Search over pressure for the target lattice parameter a of NbAlO4 (P2_1/c)

The aim here is to find the pressure at which NbAlO4 (P2_1/c) has a lattice parameter a of 4.780 Å, to within 0.003 Å. The runs were done with PBEsol in SIESTA 5.4.2. Bear in mind that we can only look at 0, 3, 6 and 9 GPa, since those are the settings for which runs can be done here.

A first calculation at 0 GPa yields 4.817 Å. The value so far is too high. Since pressure usually shortens the lattice parameters, the next setting to try is 3 GPa, which gives 4.797 Å. A straight-line estimate through the last two runs lands at about 5.5 GPa. Since 6 GPa is the nearest available setting, that was run next, giving 4.780 Å. The search is finished: the result lies within the tolerance, reached in three runs.